The task is to find the biaxial strain in the (0001) plane that brings the density of Pt2Si3 (P6_3/mmc) to 9.617 g/cm³, within 0.020 g/cm³. Each run uses MACE-MPA-0 in MACE. Only the settings -1.6, -0.8, 0, +0.8 and +1.6 % are available for this search.

A first run at 0 % returns 9.825 g/cm³. The value so far is too high. Since stretching a crystal usually lowers its density, the search moves to +1.6 %, which gives 9.618 g/cm³. This lies within the tolerance, so the search stops here.